Biaxial strain in the (0001) plane and the c-axis product of resistivity and mean free path of Os (hcp)

At which biaxial strain in the (0001) plane does the c-axis product of resistivity and mean free path of Os (hcp) reach 4.254 ×10⁻¹⁶ Ω m², within 0.008 ×10⁻¹⁶ Ω m²? Calculations with optB86b-vdW in VASP 6.6.1 answer this. We can compute results at -1.6, -0.8, 0, +0.8 and +1.6 %, and at no other setting.

A first run at 0 % gives 4.326 ×10⁻¹⁶ Ω m².

This is too high. One run does not show which way to go. So a second run is made at -1.6 %. It gives 4.249 ×10⁻¹⁶ Ω m².

This is close enough to the target of 4.254 ×10⁻¹⁶ Ω m². The search stops here.